What pressure puts the lattice parameter a of Ba2CdWO6 (Fm-3m) at 8.1249 Å? Within 0.0100 Å is good enough. We try settings one by one with PBEsol in VASP. The choices are 0, 3, 6 and 12 GPa. Those are the only settings we can run.

First run: 6 GPa. Result: 8.2227 Å. The last value was too high. We know pressure usually shortens the lattice parameters. That tells us the side to search. 12 GPa is next, and it gives 8.1308 Å. That is inside the tolerance. We end the search after two runs.